One candidate at a time, PBE calculations in GPAW give the density of states near the Fermi level of 11 crystals of space group P3m1 that contain platinum, until one reaches 0.60 states/eV per atom within 0.04 states/eV per atom. Before these calculations, the crystal structures had been relaxed with PBEsol.

The mean atomic mass of each candidate is already known and listed below.

```
candidate   mean atomic mass (u)
MnNiPt                    102.90
CoPdPt                    120.14
FeCoPt                    103.29
Al6Pt3Ir                   93.94
Al3CoPt4                  115.02
Cr3PtTe3Se                101.60
Al3Pt4Ir                  131.69
Al2GaPt2                  102.77
CoNiPt                    104.24
Al6CoPt3                   80.61
Pt7Rh3                    167.43
```

Among crystals of space group P3m1 that contain platinum, a higher mean atomic mass has mostly gone with a higher density of states near the Fermi level in earlier results, and the search uses this.

1. The calculation for CoPdPt, the first candidate, gives 1.03 states/eV per atom.
2. This is too high, so a crystal with a lower mean atomic mass is next: Cr3PtTe3Se, with 101.60 u. It gives 0.58 states/eV per atom.

Its value matches the target of 0.60 states/eV per atom within the tolerance, so this is the crystal the search looked for.